Among 11 crystals of two elements, we seek a cohesive energy of 4.3 eV/atom, within 0.1 eV/atom. Each trial is one AFQMC calculation in the unnamed plane-wave code. The structures had been relaxed beforehand with a different method, r2SCAN.

The candidates, with their known mean atomic mass:

| candidate | mean atomic mass (u) |
|---|---|
| SiS2 (rutile) | 30.7 |
| AlSb (wurtzite) | 74.4 |
| TeO3 (R-3c) | 43.9 |
| BaAs (P-6m2) | 106.1 |
| BaP (P-6m2) | 84.2 |
| SnS2 (I-42d) | 60.9 |
| AlP (wurtzite) | 29.0 |
| BAs (zinc blende) | 42.9 |
| AlAs (zinc blende) | 51.0 |
| BAs (wurtzite) | 42.9 |
| AlP (P4_2/mnm) | 29.0 |

Earlier results for crystals of two elements show mean atomic mass and cohesive energy mostly moving in opposite directions: a higher mean atomic mass, a lower cohesive energy. The next candidate is chosen accordingly. First, AlAs. Its cohesive energy comes out as 3.9 eV/atom. The result is below the target, so we move to a lower mean atomic mass and take AlP (wurtzite), at 29.0 u. Result: 4.3 eV/atom. The search ends here: this crystal is the one sought, after two runs.